Among 12 films with (001) faces that contain molybdenum, I searched for one with a density of states near the Fermi level of 0.91 states/eV per atom, within 0.04 states/eV per atom. The calculations used r2SCAN in VASP, one candidate per run.

From earlier calculations we have the mean nearest-neighbour distance for each candidate:

| candidate | crystal structure | film | mean nearest-neighbour distance (Å) |
|---|---|---|---|
| MoB(001) | Cmcm | 7.7 Å | 2.0384 |
| AlMoB(001) | Cmcm | 7.7 Å | 2.1468 |
| Mo(001) | bcc | 7.8 Å | 2.6521 |
| Co2MoB4(001) | Immm | 18.5 Å | 1.9256 |
| Ba2MoO4(001) | I4/mmm | 13.5 Å | 2.2397 |
| Pt2Mo(001) | Immm | 4.1 Å | 2.7631 |
| WMo(001) | Imma | 8.9 Å | 2.6679 |
| Ta2Mo5(001) | I4/mmm | 11.1 Å | 2.7119 |
| MoO2(001) | Fd-3m | 6.1 Å | 1.9571 |
| IrMo(001) | Pmma | 9.6 Å | 2.6910 |
| NiRuMo(001) | C2/m | 6.0 Å | 2.3955 |
| CrMoSi2(001) | P2_1 | 9.4 Å | 2.3917 |

For films with (001) faces that contain molybdenum, earlier results link the two properties. Those with a larger mean nearest-neighbour distance mostly have a higher density of states near the Fermi level. I picked candidates on that basis.

The first candidate is WMo(001). Its density of states near the Fermi level comes out as 0.78 states/eV per atom. This falls short. Pt2Mo(001) has a larger mean nearest-neighbour distance, 2.7631 Å, so I tried it next. It gives 1.72 states/eV per atom. Joining the last two results with a straight line, the target falls at a mean nearest-neighbour distance of about 2.6811 Å. Of the remaining crystals, IrMo(001) is closest, at 2.6910 Å. It gives 0.91 states/eV per atom. This is the one. The search among the crystals stops here.